### Which of the sheets that contain selenium has the wanted electron affinity

Our search covers 15 sheets that contain selenium. The target is an electron affinity of 4.351 eV with a tolerance of 0.050 eV. Each step is one calculation with rev-vdW-DF2 in CP2K 2026.2. These results rest on structures relaxed with PBE+D3(BJ), which is another method than the one used here. Before we begin, it helps to see what is known. Earlier calculations give the following band gaps for the candidates.

| candidate | form | band gap (eV) |
|---|---|---|
| Pt2SnSe6 | single layer | 1.024 |
| ZrHfSe4 | single layer | 0.418 |
| ZrSe3 | single layer | 0.237 |
| ReSeS | single layer | 1.354 |
| WSe2 | 4 layers | 0.989 |
| Hf3Se2S4 | single layer | 0.868 |
| WMoSe4 | 2 layers | 1.150 |
| GaSe | 4 layers | 0.965 |
| W2Se3S | 2 layers | 1.308 |
| Bi5SbTe8Se | 2 layers | 0.456 |
| PtSe2 | 2 layers | 0.225 |
| ZrHf2Se4S2 | 2 layers | 0.477 |
| PtSnSe4 | single layer | 0.850 |
| ZrHf2Se6 | single layer | 0.475 |
| In3Se2S | 2 layers | 1.049 |

Earlier results for sheets that contain selenium show that those with a larger band gap mostly have a smaller electron affinity. We use this to guide the choice. The search opens with ZrSe3, whose electron affinity turns out to be 5.200 eV. We are above the target, so the next crystal should have a larger band gap. PtSnSe4 fits, with 0.850 eV, and gives 4.794 eV. The value is above the target. We therefore choose WMoSe4, which has a larger band gap of 1.150 eV, and obtain 3.881 eV. From the last two points, a straight line gives a band gap of about 0.996 eV for the target. We pick WSe2, whose band gap of 0.989 eV is nearest, and obtain 3.956 eV. Too low. To bring the value up, we move to a smaller band gap. The next candidate is Hf3Se2S4 with 0.868 eV, and it gives 5.233 eV. Drawing a straight line through the last two results, we expect the target near a band gap of 0.952 eV. The closest remaining candidate is GaSe at 0.965 eV, and it gives 4.364 eV. This is within the tolerance of the target, so this crystal is the one we were looking for.